Si2GeSn (P3m1): finding the strain along [1-100] under uniaxial stress that gives a chosen mean nearest-neighbour distance

I looked for the strain along [1-100] under uniaxial stress at which the mean nearest-neighbour distance of Si2GeSn (P3m1) hits 2.4703 Å (tolerance 0.0007 Å), using GFN1-xTB in tblite 0.8.0. Runs are only available at -2.25, -1.5, -0.75 and 0 %.

A first run at 0 % gives 2.4756 Å. The value is too high, and since stretching a crystal usually moves its atoms apart, the next run uses -0.75 %. It gives 2.4704 Å. That is close enough, so the search stops after two runs.